Using SevenNet-0 in SevenNet 0.13.0, I search for the pressure at which the volume per atom of TaRuPb2O6 (P4/mmm) equals 12.7 Å³, within 0.1 Å³. For this question, I am limited to 0, 5, 10 and 15 GPa.

The first run, at 0 GPa, gives 13.3 Å³. My result is too high at this point. Since pressure lowers the volume per atom, the next setting should be 10 GPa. It gives 12.7 Å³. This result lies within the tolerance of the target value, so no further run is needed.